## Screening crystals of space group Amm2 that contain oxygen by minimum direct gap

We look for a crystal with a minimum direct gap of 1.4 eV within 0.1 eV among 13 crystals of space group Amm2 that contain oxygen. Each candidate gets its own PBE calculation in SIESTA 5.4.2.

Earlier calculations supply the formation energy for all candidates. We list them in the table below.

| candidate | formation energy (eV/atom) |
|---|---|
| Ba2HfTiO6 | -3.3366 |
| Ba3ZrHfSnO9 | -3.0472 |
| Ba3ZrTiSnO9 | -2.9595 |
| BaSn2PbO6 | -1.7077 |
| CaZn3O4 | -1.7742 |
| BaSrTi2O6 | -3.0640 |
| CaZr2PbO6 | -2.9379 |
| SrLa4PbO8 | -2.9719 |
| RbKNb2O6 | -2.5812 |
| ZrTiPb2O6 | -2.5304 |
| MgNb2SnO8 | -2.2037 |
| YTaPb2O6 | -2.3549 |
| HfTiPb2O6 | -2.5562 |

To choose candidates, we use a trend from earlier results: among crystals of space group Amm2 that contain oxygen, a higher formation energy mostly comes with a smaller minimum direct gap.

The search begins with HfTiPb2O6 and obtains 2.3 eV.

The result exceeds the target. Next comes CaZn3O4, whose formation energy is higher at -1.7742 eV/atom, and it yields 1.4 eV.

This meets the target 1.4 eV, so this crystal is the one we look for. The search ends after two runs.